For ZrPCl (P3m1), the biaxial strain in the (0001) plane required to bring the density to 3.936 g/cm³, within 0.009 g/cm³, was established by a series of PET-OMat-S+D3(BJ) calculations with UPET 0.3.1. The available settings are restricted to -1.6, -0.8, 0, +0.8 and +1.6 %.

At 0 %, a value of 3.838 g/cm³ was obtained.

The value obtained so far was too low. Since stretching a crystal usually lowers its density, the search moved to -1.6 %, which gave 3.932 g/cm³.

This is within the tolerance, and the search was therefore ended.